# Finding the right ionisation energy among films that contain silicon

Among 14 films that contain silicon, is there one whose ionisation energy comes to 5.2 eV, within 0.1 eV? The ionisation energy of each candidate is worked out in turn, using LDA in VASP. The crystal structures had already been relaxed with r2SCAN before these calculations were made.

Earlier calculations already give the band gap of each candidate, as the table below shows.

```
candidate       crystal structure              film  band gap (eV)
MgSiN2(11-20)                R-3m             7.1 Å            1.4
Al2SiGeO7(010)                 Cm             7.8 Å            2.9
SiGe3(11-20)                  R3m   9.9 Å, H-capped            0.8
Si2Ge(11-20)                 P3m1   7.8 Å, H-capped            1.1
TiSiC2(11-20)                P3m1             9.7 Å            0.9
Si3Sn(110)                   C2/m  11.6 Å, H-capped            1.1
ThSiO4(110)              I4_1/amd            10.1 Å            4.1
SiGe(110)             zinc blende   3.9 Å, H-capped            2.1
SiC(11-20)               wurtzite   9.2 Å, H-capped            2.7
Si3Ge4C(11-20)               P3m1             3.7 Å            0.7
HfSiO4(110)              I4_1/amd             9.3 Å            4.4
MgGa2SiN4(100)              I-42m            11.4 Å            0.2
Y2Si2O7(010)               P2_1/c             5.4 Å            3.6
SnSiO4(110)                C222_1            15.4 Å            2.6
```

For films that contain silicon, past results indicate that the band gap and the ionisation energy tend to rise together. A larger band gap therefore points to a higher ionisation energy, which informs the next choice. Beginning with HfSiO4(110), we obtain an ionisation energy of 8.2 eV. To bring the value down, the next choice has a smaller band gap: MgSiN2(11-20), at 1.4 eV, giving 4.4 eV. From the last two results, the linear estimate is a band gap of about 2.0 eV. SiGe(110) comes nearest among those not yet tried, with 2.1 eV, and gives 5.1 eV. This is the crystal being sought, so the search ends here.